Problem: which of 14 crystals that contain copper has a density of 10.122 g/cm³, within 0.300 g/cm³? I calculate the density with PET-OMat-S in UPET, one candidate at a time.

For every candidate the mean atomic mass is known beforehand:

```
candidate,structure,mean atomic mass (u)
LaCu3Pt2,P6/mmm,119.95
Cu2AuI3,P3m1,117.46
NiCu3,Cmme,62.33
Cu3W4,Fmm2,132.29
K4AlCuF8,C2/m,28.49
Ti2AlCu,P4/mmm,46.57
ZnCu2SnTeSe2S,P1,78.60
Ca2MnCuO6,P4/mmm,29.46
CoCuGe2O6,R3,36.37
MgCuO2,P3m1,29.96
AlCuIr,half-Heusler,94.25
GaCu2Ag3Pd2,Pmmm,91.66
Na2CuP,Cmcm,35.12
Al6Ni4CuPt,Pm,54.61
```

In earlier results for crystals that contain copper, the density is mostly higher when the mean atomic mass is higher. This tells me which candidate to try. I start with MgCuO2, whose density comes out as 4.415 g/cm³. To bring the value up I need a higher mean atomic mass, so I calculate GaCu2Ag3Pd2 (91.66 u) and find 9.940 g/cm³. That matches the target of 10.122 g/cm³ within the tolerance, so I stop here.